My aim in this section is to find the biaxial strain in the (010) plane at which CoMoB (Pnma) attains a density of 9.16 g/cm³, to within 0.01 g/cm³. The calculations were done with PET-MAD-S 1.6, using UPET. Calculations are available only at the following settings: -1, -0.5, 0, +0.5 and +1 %.

The first run, at 0 %, gives 9.11 g/cm³.
The search has so far produced a value that is too low. As stretching a crystal usually lowers its density, the setting to try next is −1 %. Its result is 9.22 g/cm³.
On a linear estimate from the last two runs, the target lies at about −0.45 %. The next run was therefore at −0.5 %, which is as close as the settings allow, and it gives 9.16 g/cm³.
This meets the target of 9.16 g/cm³ within the tolerance, which concludes the search.